**Looking through crystals of space group Cm for a given shear modulus**

Which of these 11 crystals of space group Cm has a shear modulus of 48.23 GPa, within 4.00 GPa? I answered this with MACE-MPA-0 calculations in MACE, one candidate after another. Below is the volume per atom of each candidate, taken from earlier calculations.

```
candidate,volume per atom (Å³)
Si5Ge3C2,16.2
ZrSnPb2Se6,34.8
Ni3Cu5,11.6
SrZr2PbO6,15.1
MgZn5O6,12.4
Zr3Ti3MoN7,10.9
Si8GeSnPb2,24.7
Al4Ga4As5PN2,19.5
HfTi2Nb3CN5,10.7
Li3AlGa2O6,11.0
NbWSi3Ge,14.4
```

The choice is guided by earlier results for crystals of space group Cm, where a larger volume per atom has mostly come with a lower shear modulus.

1. The first candidate is Al4Ga4As5PN2, and its shear modulus comes out as 33.82 GPa.
2. Too low, so I move to a smaller volume per atom and pick Si5Ge3C2 (16.2 Å³). The result is 35.80 GPa.
3. The value falls short, so the next candidate is NbWSi3Ge, with the smaller volume per atom of 14.4 Å³. I get 141.27 GPa.
4. Going by a straight line through the last two results, the target lies near a volume per atom of 16.0 Å³. The closest remaining candidate is SrZr2PbO6, at 15.1 Å³, which gives 50.25 GPa.

I stopped here, since this crystal fits the target of 48.23 GPa.